Aim: a crystal among 15 crystals of four elements with a maximum zone-centre phonon frequency without LO shift of 459.13 cm⁻¹, within 20.00 cm⁻¹. Method: PET-MAD-S 1.6 in UPET, one candidate at a time. Before starting, I collect the known volume per atom of each candidate from earlier calculations in a table.

```
candidate    structure  volume per atom (Å³)
Zr2HfMoF12        R-3m                  18.0
CsCdI2Br          Pmmm                  38.9
AlGa2As2P        I-4m2                  22.0
ZnSn2Pb2Te5       P4mm                  31.2
V3Au2TeS6        P-62m                  17.5
BaLiGaF6          P312                  14.5
LiTaGaP3          Ama2                  16.5
CuPdSnSb          P3m1                  19.7
TaRe3Te4S4         R3m                  22.0
Al2Ga4Sb3N3         Cm                  18.3
PbSb2P2I2          R3m                  29.3
Ge4Sn3Te6Se         Cm                  29.5
Al3Ga2As2P3       Imm2                  21.4
Be2Cd3Se4S       I-4m2                  22.9
Al2Ga3InP6          Cm                  21.2
```

For crystals of four elements, earlier results show the volume per atom and the maximum zone-centre phonon frequency without LO shift mostly moving in opposite directions: a larger volume per atom, a lower maximum zone-centre phonon frequency without LO shift. I choose the candidates with this in mind.

I start with BaLiGaF6. Its maximum zone-centre phonon frequency without LO shift comes out as 543.20 cm⁻¹. The last value is too high. I continue with Zr2HfMoF12, whose volume per atom of 18.0 Å³ is larger, and get 579.39 cm⁻¹. For Zr2HfMoF12, the value went the wrong way, contrary to the rule of thumb, so the volume per atom does not decide everything. I go on. With the result above the target, I go to a larger volume per atom and calculate AlGa2As2P (22.0 Å³). It gives 386.16 cm⁻¹. The linear estimate points to a volume per atom of about 20.5 Å³. I take Al2Ga3InP6, whose volume per atom of 21.2 Å³ is nearest among the remaining ones, and get 444.67 cm⁻¹. With this crystal the target is met, and I end the search after four runs.